Setting the band gap of Mg2GeO4 (spinel) through the choice of share of Mg replaced by Zn

We seek the share of Mg replaced by Zn at which the band gap of Mg2GeO4 (spinel) reaches 2.30 eV within 0.06 eV, using calculations with GAM in VASP 6.6.1. The calculations use structures previously relaxed with PBEsol. Computations were restricted to 0, 25, 50, 75 and 100 %.

The calculation at 25 % comes first and gives 2.79 eV. The value is too high. Since a single run gives no direction, a second run follows at 50 %, giving 2.43 eV. The last step went the right way but not far enough, so the next run is at 75 %, further on. It gives 2.14 eV. Neither 50 % nor 75 %, which are neighbours among the available settings, gives a result within tolerance, although the target 2.30 eV lies between their results. Of the two, 50 % is closer, with 2.43 eV. A linear estimate places the target at about 61 %.